Control of the lattice parameter a of ZrHf2TiN4 (Pmmm) by the share of N replaced by C

For ZrHf2TiN4 (Pmmm), we search for the share of N replaced by C that gives a lattice parameter a of 3.1779 Å, within 0.0001 Å, using MACE-MPA-0 as implemented in MACE 0.3.16. We compute this quantity only at 0, 6.25, 12.5 and 25 %.

At 25 %, the calculation yields 3.2008 Å. Because the first run sits at an extreme setting and its value exceeds the target, every remaining candidate lies on one side. The next run uses 6.25 % and yields 3.1783 Å. Moving further, to 0 %, gives 3.1777 Å, as the previous step went the right way but stopped short of the target. Between 0 % and 6.25 %, two adjacent settings, the result passes through the target of 3.1779 Å without either run landing within the tolerance. The better of the two is 0 %, at 3.1777 Å. A linear estimate puts the crossing at roughly 2.1 %.